# Locating a wanted band gap among crystals of three elements

The question addressed here is which of 11 crystals of three elements has a band gap of 1.71 eV, within 0.10 eV. The band gap is calculated with LMBJ in VASP for one candidate at a time. The calculations start from crystal structures that had already been relaxed with r2SCAN. Already known for each candidate is the mean atomic mass, which the following table lists.

| candidate | structure | mean atomic mass (u) |
|---|---|---|
| NbRhSn | half-Heusler | 105 |
| LiZnP | half-Heusler | 34 |
| MgHg3O4 | P-4m2 | 86 |
| ZnBeTe2 | Pmc2_1 | 82 |
| B2CS | I-42d | 16 |
| TaNbP2 | Pc | 84 |
| SrMg2O3 | Immm | 31 |
| Tl2GeTe | I-42d | 152 |
| Al3As2P | I-4m2 | 44 |
| ZnCd3Te4 | P3m1 | 114 |
| SrCd2O3 | Immm | 60 |

Previous results for crystals of three elements suggest an opposing trend: where the mean atomic mass is higher, the band gap is mostly smaller, and the search draws on this.

The search opens with SrMg2O3, for which the band gap comes to 5.57 eV. The result is too high, so a candidate with a higher mean atomic mass is needed, and ZnCd3Te4, at 114 u, gives 1.77 eV. With this result, the crystal in question is identified as the one that was sought, after two runs in total.